The search is for a crystal among 11 sulfur-doped crystals whose maximum gap near the Fermi level is 3.004 eV, within 0.100 eV. Candidates are calculated one at a time with HSE06 in the unnamed code. The change in volume per atom of every candidate is known from previous calculations and is collected in the following table.

| candidate | crystal structure | defect | change in volume (%) |
|---|---|---|---|
| CuScO2 | P6_3/mmc | S-doped, cell of 32 atoms | 1.9 |
| NbInO4 | P2/c | S-doped, cell of 24 atoms | 5.1 |
| SrSiO3 | cubic perovskite | S-doped, cell of 40 atoms | 9.1 |
| Y2Si2O7 | P2_1/m | S-doped, cell of 44 atoms | 2.2 |
| Mg2BiAsO6 | Cmcm | S-doped, cell of 40 atoms | 3.5 |
| ZnAg2SiO4 | Pc | S-doped, cell of 32 atoms | 3.2 |
| MgTe | R3m | S-doped, cell of 24 atoms | -3.3 |
| CaSiO3 | cubic perovskite | S-doped, cell of 40 atoms | 4.6 |
| Al2CuAgTe4 | I-4 | S-doped, cell of 32 atoms | -2.2 |
| BiSeO | I4/mmm | S-doped, cell of 30 atoms | -0.8 |
| YCuO2 | R-3m | S-doped, cell of 52 atoms | 1.8 |

Since earlier results for sulfur-doped crystals mostly pair a larger change in volume per atom with a larger maximum gap near the Fermi level, the candidates are chosen accordingly.

S-doped Y2Si2O7 is taken first, with a result of 6.319 eV.

The value exceeds the target, so the search moves to a smaller change in volume per atom, taking S-doped MgTe (-3.3 %). Its result is 3.068 eV.

With this result the search is complete after two runs, and this crystal is the one sought.